Our target is a band gap of 0.99 eV, within 0.20 eV, among 8 crystals with the rock-salt structure. The band gap is calculated one crystal at a time with HSE06 in the unnamed code. The crystal structures had been relaxed beforehand, using r2SCAN+rVV10.

Each candidate's mean atomic mass is known in advance, and the table lists it.

| candidate | mean atomic mass (u) |
|---|---|
| GeS | 52 |
| SrO | 52 |
| NiO | 37 |
| ZnS | 49 |
| PbS | 120 |
| HgS | 116 |
| CaO | 28 |
| CdO | 64 |

The choice is guided by earlier results for crystals with the rock-salt structure, in which those with a higher mean atomic mass mostly have a smaller band gap.

Starting with CaO, we get 5.31 eV. Too high, so we move to a higher mean atomic mass and try HgS (116 u), which gives 0.00 eV. Too low, so we move to a lower mean atomic mass and try CdO (64 u), which gives 0.93 eV. That is within the tolerance, so the search is over.